LDA calculations in FLEUR are used to find the biaxial strain in the (0001) plane at which the effective electron mass of NaNbSe2 (P6_3/mmc) equals 0.475 mₑ to within 0.007 mₑ. The crystal structures used here had been relaxed beforehand with PBEsol. Runs are available at -2.4, -1.2, 0, +1.2 and +2.4 % and at no other settings.

We begin at 0 % and obtain 0.490 mₑ.

That is above the target. To learn which way to go we need a second point, and at −1.2 % the result is 0.457 mₑ. We therefore have to stop without a setting that meets the target. The results for −1.2 % and 0 % bracket the target of 0.475 mₑ, but both miss the tolerance. 0 % comes closest, giving 0.490 mₑ. A straight line between the two results crosses the target at about −0.5 %.